The target is a bulk modulus of 179.24 GPa for ScIn3O6 (R3), within 3.00 GPa. The setting to vary is the share of In replaced by Al. Each run uses PBEsol in the unnamed plane-wave code. We can run the calculation at 0, 33.3, 66.7 and 100 %, and at no other setting.

We start at 0 %. The result is 171.41 GPa.

An extreme setting was tried first. The value there is too low. Only one direction is left open. Setting 66.7 % is run next. It yields 185.68 GPa.

A straight line through the last two runs reaches the target at about 37 %. The nearest available setting is 33.3 %. It gives 184.57 GPa.

Setting 0 % and setting 33.3 % sit next to each other. Their results enclose 179.24 GPa. Neither is within the tolerance. We report 33.3 %, which gives 184.57 GPa. The target would be reached at about 20 % by linear interpolation.